# The band gap of crystals that contain yttrium: a targeted search

The target is a band gap of 1.0 eV, within 0.1 eV, among 13 crystals that contain yttrium. The band gap is obtained for one candidate at a time from LDA calculations in CP2K. The following table lists the formation energy of the candidates, taken from earlier calculations.

```
candidate   structure  formation energy (eV/atom)
YGaN2            P3m1                     -1.1589
YAlN2            P3m1                     -1.5855
Y5AsTe3Se3       P3m1                     -1.1074
NaYAsBr           R3m                     -1.4745
YAsTeSe           R3m                     -0.6683
LaYN2          P4/mmm                     -1.7601
YScN2           P-4m2                     -1.8939
Y2SnPbO6          R-3                     -2.6476
YGeSb3Te7        P3m1                     -0.3809
Y2ScInN4         Pmmm                     -1.6311
YScInN3          P2/m                     -1.4840
Y2ScCu3O6        C2/m                     -2.6070
La2Y2Si3        P-6m2                     -0.3370
```

Among crystals that contain yttrium, a higher formation energy has mostly gone with a smaller band gap in earlier results, and the search makes use of this. For YScN2, the first candidate, the calculated band gap is 1.7 eV. With the value too high, NaYAsBr is chosen next for its higher formation energy of -1.4745 eV/atom. Its result is 2.1 eV. The result for NaYAsBr moved away from the target, contrary to the rule of thumb, so the formation energy is evidently not the only factor. The search continues. As the value exceeds the target, the next candidate is chosen with a higher formation energy. This is YGeSb3Te7 (-0.3809 eV/atom), which yields 0.3 eV. A straight line through the last two results puts the target at a formation energy of about -0.8062 eV/atom. Of those left, YAsTeSe comes nearest (-0.6683 eV/atom), and it gives 0.0 eV. The value obtained for YAsTeSe departs from the target rather than approaching it. This shows that the formation energy is not the only relevant factor, and further candidates are considered. As the value falls short of the target, the next candidate is chosen with a lower formation energy. This is YGaN2 (-1.1589 eV/atom), which yields 1.0 eV. This crystal is therefore the one sought, and the search ends.